Finding the biaxial strain in the (001) plane for a target density in Mg2ZnO3 (I4/mmm)

At which biaxial strain in the (001) plane does the density of Mg2ZnO3 (I4/mmm) come to 4.584 g/cm³, within 0.008 g/cm³? This is answered with calculations in SevenNet, using SevenNet-0. The only settings that can be computed are -0.75, 0, +0.75 and +1.5 %.

The first run is at 0 %. It gives 4.561 g/cm³. At this point the value is too low. The relevant fact is that stretching a crystal usually lowers its density. This points to -0.75 % as the next setting. The run gives 4.599 g/cm³. No available setting meets the target. The results for -0.75 % and 0 % lie on either side of 4.584 g/cm³. Both miss the tolerance. The closest is -0.75 %, which gives 4.599 g/cm³. Straight-line interpolation puts the target at about -0.45 %.